An effective hole mass of 1.2 mₑ, within 0.1 mₑ, is the target of this search among 13 crystals of four elements. For each candidate, the effective hole mass is obtained from a separate r2SCAN calculation in VASP.

The band gap of each candidate, known from earlier calculations, is listed below.

```
candidate,structure,band gap (eV)
In4CdP4S,R3m,0.92
Zn2Sn2As3P,C2,0.53
TiSiGe2O8,Pmmn,2.18
InCdS2Cl,P2/m,1.08
SrAgSCl,P4/nmm,1.67
ZrTiSn2O6,P4/mmm,1.94
Mg4SiGeO8,P3m1,4.74
Ga3In3As5P,Pmm2,0.44
K2TaAgS4,Fddd,2.77
AlGa2BAs4,Cm,0.80
Cs2Pb2I3Br3,Pmc2_1,2.99
ZnCd5SeS5,P31m,1.57
CaY4CdSe8,F-43m,1.75
```

Candidates are selected using a trend found in earlier results for crystals of four elements: those with a larger band gap mostly have a larger effective hole mass. A first calculation is made for SrAgSCl, yielding 1.0 mₑ. This result is below the target, so a crystal with a larger band gap is taken next: ZrTiSn2O6, whose band gap is 1.94 eV. It gives 0.4 mₑ. The result for ZrTiSn2O6 moved away from the target, contrary to the rule of thumb, which shows that the band gap is not the only factor. The search is continued. A larger band gap is sought in the next candidate because the last result lies below the target. This leads to Cs2Pb2I3Br3, with 2.99 eV, which gives 1.2 mₑ. With this result inside the tolerance, the crystal is identified as the one sought, after three runs.